For Bi2Sb2Te5S (C2/m), we look for the share of Te replaced by Se that brings the density to 6.785 g/cm³, within 0.010 g/cm³. The runs are done with PBE+D3(BJ) in Quantum ESPRESSO. Runs can only be done at 0, 20, 60, 80 and 100 %. Nothing in between is available.

Starting at 100 %, the calculation returns 6.760 g/cm³. Run 1 was at an end of the available range. The value was too low. The search continues on the one remaining side. Setting 60 % gives 6.907 g/cm³. The results at 60 % and 100 % enclose the target. At 80 %, between them, the calculation gives 6.790 g/cm³. This lies within the tolerance, and the search ends.